### The in-plane stress of GaP (zinc blende) as a function of biaxial strain in the (001) plane

Calculations with LDA, run in ABINIT, are used to locate the biaxial strain in the (001) plane at which the in-plane stress of GaP (zinc blende) comes to 1.8 GPa, with a tolerance of 0.4 GPa. Calculations are available at -2.4, -1.2, +1.2 and +2.4 % and at no other settings.

The search opens with a run at -2.4 %, which gives -3.9 GPa. The value so far is too low. Since more stretching needs more tensile stress, the next setting is +1.2 %, which gives 1.7 GPa. The target of 1.8 GPa is thereby met within the tolerance, after two runs in all.